The question was at which biaxial strain in the (0001) plane the volume per atom of FeCu5Se6 (P3m1) would reach 18.8 Å³, within 0.1 Å³, and we answered it with PBEsol calculations in VASP 6.6.1. Only the settings -3, 0, +1.5 and +3 % are admissible for the calculations.

The first run, at +3 %, gave 19.4 Å³. At this point the value was too high. We knew that stretching a crystal usually gives it more volume, so we moved to +1.5 %, which gave 19.1 Å³. Going by a straight line through the two latest results, the target sat at roughly 0.0 %. The closest setting on offer was 0 %, which came out at 18.7 Å³. This was close enough to 18.8 Å³, so no further runs were needed.